I wanted to find the pressure at which the mean nearest-neighbour distance of Al2GaSb3 (P3m1) reaches 2.6691 Å, within 0.0030 Å, using PET-OMat-S calculations in UPET 0.3.1. Calculations can be carried out at 0, 1, 2, 3 and 4 GPa and at no other setting.

At 0 GPa, the first result was 2.6938 Å. The value so far is too high. Since pressure usually brings the atoms closer together, I moved to 1 GPa, which gave 2.6759 Å. That moved toward the target but fell short. Going further, to 2 GPa, gave 2.6590 Å. I found no setting that gives 2.6691 Å within the tolerance. The settings 1 GPa and 2 GPa are adjacent, and their results lie on either side of the target without reaching it. Of the two, 1 GPa comes closest with 2.6759 Å. Interpolating linearly, the target would be reached at about 1.4 GPa.